We sought the biaxial strain in its plane at which the minimum direct gap of BiSbTeSe2 (single layer) reaches 1.144 eV within 0.006 eV, using PBEsol calculations in GPAW 26.7.0. Calculations are available only at the following settings: -2, -1, 0, +1 and +2 %.

At 0 %, the calculation gives 1.184 eV.

This is too high, and since the direction of change is not yet known, a second run was made at −1 %. It gives 1.195 eV.

The last step went in the wrong direction, so the next run was made on the other side, at +1 %. It gives 1.142 eV.

This lies within the tolerance of the target value, and the search therefore stops here.

Interpolation between the calculated points places the exact value of 1.144 eV near +0.95 %.